## Finding a wanted Young's modulus among crystals of space group P4/mmm

Which of 13 crystals of space group P4/mmm has a Young's modulus of 203 GPa, to within 10 GPa? We calculate the Young's modulus one candidate at a time with PBEsol in VASP. Here are the volumes per atom of the candidates, from calculations done before.

\begin{tabular}{lr}
\hline
candidate & volume per atom (Å³) \\
\hline
NbPtMo2 & 15.672 \\
InAg2Au & 17.777 \\
Cd3SnSe4 & 23.276 \\
NiAg2Rh & 14.258 \\
Mg5HgO6 & 10.556 \\
ZrAg & 18.932 \\
PdRu & 13.891 \\
Mg2ZnCdO4 & 10.662 \\
Sr2SiGeO6 & 10.394 \\
Fe2Ni3Pt & 11.591 \\
Al3Rh2Ru & 13.134 \\
Mg4SiPb & 23.642 \\
YMgNO & 12.504 \\
\hline
\end{tabular}

In earlier results for crystals of space group P4/mmm, a larger volume per atom usually came with a lower Young's modulus. The search makes use of this.

Our first choice is Cd3SnSe4, with a result of 76 GPa. Too low, so we pick a smaller volume per atom. For InAg2Au, with 17.777 Å³, we get 72 GPa. The result for InAg2Au moved away from the target, against the rule of thumb. So the volume per atom is not all that counts. We continue the search. Since the value is too low, we move to Fe2Ni3Pt, which has a smaller volume per atom (11.591 Å³). The result is 251 GPa. A straight line through the last two points reaches the target at a volume per atom near 13.250 Å³. The best match left is Al3Rh2Ru, with a volume per atom of 13.134 Å³, which gives 310 GPa. This goes against the rule of thumb, since Al3Rh2Ru moved away from the target. The volume per atom is clearly not the only factor, and the search goes on. We need a lower value, so we choose NbPtMo2 with its larger volume per atom of 15.672 Å³. It gives 208 GPa. So this is the crystal that matches the target of 203 GPa, and the search ends.